The task is to find which of 9 crystals that contain barium has a minimum direct gap of 3.1 eV, within 0.2 eV. We calculate the minimum direct gap one candidate at a time with r2SCAN+D3(BJ) in GPAW 26.7.0. The structures are relaxed with PBE first and then used as they are. The following table gives the mean atomic mass of every candidate.

| candidate | structure | mean atomic mass (u) |
|---|---|---|
| BaO | rock salt | 76.7 |
| BaLiF3 | cubic perovskite | 40.3 |
| BaLiBi | P-62m | 117.8 |
| BaGaCuF6 | P312 | 42.7 |
| BaI2 | Pnma | 130.4 |
| BaLiGaF6 | P312 | 36.4 |
| BaMgS2 | R-3m | 56.4 |
| BaCd2P2 | P-3m1 | 84.8 |
| BaNaGaF6 | P312 | 38.2 |

For crystals that contain barium, earlier results link a higher mean atomic mass to a smaller minimum direct gap in most cases, and the search follows this trend.

The first candidate is BaLiGaF6, with a minimum direct gap of 6.9 eV. That is too high, so the next candidate has a higher mean atomic mass: BaCd2P2, at 84.8 u. It gives 1.1 eV. Fitting a straight line to the last two points gives a mean atomic mass of roughly 68.1 u. Of the remaining crystals, BaO comes closest at 76.7 u. It yields 2.5 eV. To raise the value, we pick a crystal with a lower mean atomic mass, BaMgS2 at 56.4 u. It gives 3.1 eV. This crystal meets the target of 3.1 eV, so the search ends after four runs.